We want to find the biaxial strain in the (001) plane at which the minimum direct gap of SiO2 (Pna2_1) reaches 7.39 eV, within 0.01 eV. We answer this with calculations using HSE06@PBE in GPAW 26.7.0. The structures used here come from an earlier relaxation with PBE. The runs are limited to -3, -1.5, 0, +1.5 and +3 %.

We start at 0 %. The result is 7.46 eV.

That is too high. To find out which way to go, we make a second run at +1.5 %. The result is 7.39 eV. So the target of 7.39 eV is met within the tolerance. It took two runs.